At what strain along [001] under uniaxial stress does Sr4Fe4O11 (Cmmm) have a volume per atom of 11.44 Å³, within 0.01 Å³? This is determined by calculation, using PBEsol in Quantum ESPRESSO 7.5. Runs are limited to -3, -2, -1 and 0 %, and no intermediate settings are available.

Starting at -3 %, the value obtained is 11.38 Å³. The result stands too low, and stretching a crystal usually gives it more volume. On that basis -2 % is chosen next and gives 11.44 Å³. The value falls within tolerance, which concludes the search after two runs.